### Matching a required bulk modulus within a set of crystals that contain germanium

The question is which of 11 crystals that contain germanium has a bulk modulus of 135 GPa, within 9 GPa. The bulk modulus is calculated for one candidate at a time with PET-MAD-S 1.6+D3(BJ) in UPET.

Earlier calculations provide volume per atom for all candidates, as summarised below.

| candidate | volume per atom (Å³) |
|---|---|
| Zn3Si2GeN6 (P31m) | 10.66 |
| Ge2Sn2Se7S (Cm) | 24.11 |
| Cd2Cu3AgGe2Te8 (C2) | 28.98 |
| SiGe5N8 (R-3m) | 9.48 |
| Ge2SnSe3S3 (P31m) | 22.32 |
| Si3GeSn2N8 (Pm) | 12.35 |
| MgGeO3 (R-3) | 9.62 |
| Ru4Ge3Sn (R3) | 14.91 |
| HfSi4GeN8 (F-43m) | 9.22 |
| HfGeSeS3 (P3m1) | 21.76 |
| GeSnS4 (P2/m) | 21.29 |

Among crystals that contain germanium, bulk modulus mostly falls as volume per atom rises according to earlier results. This trend was used to pick the next candidate. The search begins with SiGe5N8. Its bulk modulus comes out as 252 GPa. The value is too high. A candidate with a larger volume per atom, GeSnS4 at 21.29 Å³, was calculated next and yields 42 GPa. A linear estimate from the last two results places the target near a volume per atom of 16.06 Å³. The closest remaining candidate is Ru4Ge3Sn, at 14.91 Å³, which gives 156 GPa. No crystal meeting the criterion was identified in three runs. The required volume per atom is estimated to lie between 14.91 Å³ and 21.29 Å³, judging from the results obtained and the rule followed in the search. None of the candidates not yet computed has a value in that range. The best result was recorded for Ru4Ge3Sn: 156 GPa.